The target is an electron affinity of 3.70 eV, within 0.03 eV, among 10 films with (11-20) faces that contain tellurium. Each candidate is calculated in turn with HSE06@PBE, using GPAW. Structural relaxation preceded these calculations and was done with r2SCAN. Known values of the band gap from earlier calculations are collected for all candidates here.

| candidate | crystal structure | film | band gap (eV) |
|---|---|---|---|
| ZnCdTe2(11-20) | P3m1 | 8.8 Å | 2.495 |
| MgCd2Te2Se(11-20) | P3m1 | 6.7 Å | 2.509 |
| CdPbTeS(11-20) | R3m | 8.4 Å | 1.788 |
| MgHgTe2(11-20) | R3m | 6.9 Å | 1.980 |
| ZnCd2TeSe2(11-20) | P3m1 | 8.8 Å | 2.164 |
| ZnCdTeSe(11-20) | R3m | 6.5 Å | 2.310 |
| YTeCl(11-20) | P6_3mc | 4.2 Å | 2.926 |
| GeTe(11-20) | R3m | 4.2 Å | 1.026 |
| GeSnTeSe(11-20) | R3m | 10.5 Å | 0.864 |
| MgZn2Te3(11-20) | P3m1 | 4.4 Å | 3.338 |

In earlier results for films with (11-20) faces that contain tellurium, crystals whose band gap is larger mostly had a smaller electron affinity. The search follows this rule within the family.

For YTeCl(11-20), the first candidate, the calculation gives 3.22 eV.

The value is below the target. A candidate with a smaller band gap, MgHgTe2(11-20) at 1.980 eV, gives 3.69 eV.

This crystal matches the target of 3.70 eV and is the one that was looked for. The search ends after two runs.